### Search over strain along [001] under uniaxial stress for a target mean nearest-neighbour distance of Sn3Pb3Te5S (Pmmm)

It is to be determined at which strain along [001] under uniaxial stress the mean nearest-neighbour distance of Sn3Pb3Te5S (Pmmm) is 3.1480 Å, with a tolerance of 0.0005 Å. r2SCAN calculations in the unnamed plane-wave code are used for this. Only the settings -0.75, 0, +0.75 and +1.5 % are available for the runs.

A first run was made at 0 %, giving 3.1443 Å. With the value so far being too low, the search is moved towards +1.5 %, because stretching a crystal usually moves its atoms apart. This run gives 3.1513 Å. A straight line through the last two runs reaches the target at about +0.79 %. The nearest available setting, +0.75 %, was run next and gave 3.1478 Å. The value is accepted, since it falls within the tolerance of the target. The search ends after three runs.